To find which of 12 crystals that contain aluminium reaches a band gap of 3.43 eV within 0.10 eV, the candidates are calculated one by one with HSE06 in the unnamed plane-wave code.

Listed in the following table is the formation energy of each candidate, as obtained in earlier calculations.

```
candidate	formation energy (eV/atom)
AlIr7 (I4/mmm)	-0.2424
AlInSe2 (P4/mmm)	-0.4043
AlInSe2 (Pmmn)	-0.6427
LiAl2AgS4 (I-4)	-1.1705
AlWS4 (Cmmm)	-0.5607
Al2Cu2SeS3 (C2)	-0.9405
Al3Si5N9O (Pbcm)	-1.1383
Al5InSb6 (C222)	-0.2749
AlGaIn2Se4 (I-42m)	-0.6725
TaNbAl6 (P4/nmm)	-0.4607
TiAlPt2 (P4/mmm)	-1.1017
Al8Co (I4/mmm)	-0.0051
```

As earlier results for crystals that contain aluminium show, those with a higher formation energy tend to have a smaller band gap, which serves as a guide in choosing candidates.

A first calculation for AlIr7 yields 0.00 eV. Too low a result points to a lower formation energy, and LiAl2AgS4, at -1.1705 eV/atom, is calculated next, yielding 3.90 eV. Linear estimation from the last two results gives a formation energy of about -1.0587 eV/atom. Of the remaining crystals, TiAlPt2, at -1.1017 eV/atom, lies nearest, and it yields 0.00 eV. The result is too low, so the next candidate should have a lower formation energy: Al3Si5N9O, at -1.1383 eV/atom, which gives 2.56 eV. After four runs, the search ends without a match. Going by the results so far and the rule that guided the search, the wanted crystal should have a formation energy between -1.1705 eV/atom and -1.1383 eV/atom, yet none of the untried candidates falls in that range. The closest result was that of LiAl2AgS4, with 3.90 eV.